### The biaxial strain in the (001) plane that gives MgW (Cmmm) a chosen Fermi velocity

This entry records a search for the biaxial strain in the (001) plane at which MgW (Cmmm) attains a Fermi velocity of 4.931 ×10⁵ m/s to within 0.020 ×10⁵ m/s, using PBEsol in FLEUR MaX-R8.1. Calculations for this entry are available only at -1.5, -0.75, 0, +0.75 and +1.5 %.

The search begins at 0 %, where the result is 5.084 ×10⁵ m/s. This is too high, and since a single run does not show which way to go, a second one is made at +1.5 %, giving 4.934 ×10⁵ m/s. The value is close enough to the target of 4.931 ×10⁵ m/s, which ends the search after two runs.